Finding the biaxial strain in the (001) plane at which SrTiO3 (cubic perovskite) reaches a target mean nearest-neighbour distance

For SrTiO3 (cubic perovskite), which biaxial strain in the (001) plane brings the mean nearest-neighbour distance to 2.126 Å, within 0.001 Å? We calculate it with PBE, using VASP. Only -1, -0.5, 0, +0.5 and +1 % are possible settings for a run here.

We start at 0 % and get 2.134 Å. We are too high at the moment. We know that stretching a crystal usually moves its atoms apart. That points to -1 %, which gives 2.119 Å.

A straight line through the last two runs reaches the target at about -0.53 %. The nearest available setting is -0.5 %, and it gives 2.126 Å. This is close enough to 2.126 Å, within the tolerance. The search ends after three runs.